The aim is the pressure at which Nb (bcc) has a Grüneisen parameter of 1.607, to within 0.005. Calculations use PBEsol in Quantum ESPRESSO. The available settings are 0, 1.5, 3 and 6 GPa. No other setting can be run.

The first run, at 0 GPa, gives 1.652.

The first run used the setting at one end of the range, and its result was too high. Only settings on one side remain, so the next run used 3 GPa, which gave 1.591.

The target lies between the results at 0 GPa and 3 GPa, so 1.5 GPa comes next. It gives 1.607.

That result is within the tolerance, and the search stops after three runs.